For GaInS2 (R3m), the biaxial strain in the (0001) plane giving a volume per atom of 23.33 Å³, to within 0.07 Å³, was sought through a series of calculations with PBE+D3(BJ) in VASP. Only the settings -2, -1, 0, +1 and +2 % were open to calculation.

The run at 0 % came first and gave 23.64 Å³. The value so far was too high. Since stretching a crystal usually gives it more volume, the next run used −2 %, which gave 22.96 Å³. A straight line through the last two runs reached the target at about −0.9 %. The nearest available setting, −1 %, gave 23.30 Å³. With this value inside the tolerance, the search was complete after three runs.